### Tuning the mean nearest-neighbour distance of LiH (rock salt) by biaxial strain in the (111) plane

Using Quantum ESPRESSO 7.5 with PBEsol, we searched for the biaxial strain in the (111) plane that brought the mean nearest-neighbour distance of LiH (rock salt) to 1.95 Å, within a tolerance of 0.01 Å. Only the settings -3, -2, -1 and 0 % were available for the calculations.

A first calculation was performed at 0 % and yielded 1.99 Å. Because stretching a crystal usually moves its atoms apart and the last result was too high, the search proceeded to -1 %. This run gave 1.98 Å. The last step went in the right direction but not far enough, so the next run was made further on, at -3 %. It gave 1.95 Å. The target of 1.95 Å was thus met within the tolerance, and no further runs were made.